# Determination of the share of In replaced by Al at which SrInSn (P6_3/mmc) attains a given mean nearest-neighbour distance

The mean nearest-neighbour distance of SrInSn (P6_3/mmc) is to be brought to 3.006 Å, with a tolerance of 0.006 Å, by varying the share of In replaced by Al. All values are obtained from r2SCAN calculations in VASP. The settings at which a calculation may be performed are restricted to 0, 25, 50, 75 and 100 %.

At 25 %, the calculation yields 3.043 Å. The value exceeds the target, but one run does not show which way to go. A further run at 75 % is made, and 2.980 Å is obtained. A straight-line estimate from the last two runs gives approximately 54 %. The nearest possible setting, 50 %, is taken, and a value of 3.010 Å results. Since this lies within the tolerance, no further run is needed.

A summary of all runs is given in the following table, arranged in the order in which they were made.

| share replaced (%) | mean nearest-neighbour distance (Å) |
|---|---|
| 25 | 3.043 |
| 75 | 2.980 |
| 50 | 3.010 |